Target density of states near the Fermi level within a group of crystals that contain ruthenium

Among 9 crystals that contain ruthenium, which one has a density of states near the Fermi level of 0.27 states/eV per atom, within 0.04 states/eV per atom? r2SCAN calculations in VASP are run for one candidate at a time. Before these calculations, all structures had been relaxed with PBE.

Candidates and their known mean atomic mass:

| candidate | structure | mean atomic mass (u) |
|---|---|---|
| Al3CoPtRu | P4mm | 72.7 |
| BaRu2P2 | I4/mmm | 80.3 |
| Ca2NbRuO6 | I4/m | 37.0 |
| Al2FeRu | P4/mmm | 52.7 |
| AgPtRu4 | P4/mmm | 117.9 |
| Ru3Mo | P-6m2 | 99.8 |
| TaNbRhRu5 | Pmm2 | 110.3 |
| TiRuPb2O6 | Pmm2 | 65.9 |
| NiPtRu2 | P3m1 | 114.0 |

The choice follows a trend seen in earlier results for crystals that contain ruthenium. There, a higher mean atomic mass mostly means a higher density of states near the Fermi level.

Starting with TiRuPb2O6 gives a density of states near the Fermi level of 0.14 states/eV per atom. The result is below the target. Al3CoPtRu has a higher mean atomic mass (72.7 u) and is tried next. It gives 0.29 states/eV per atom. This crystal meets the target. Done.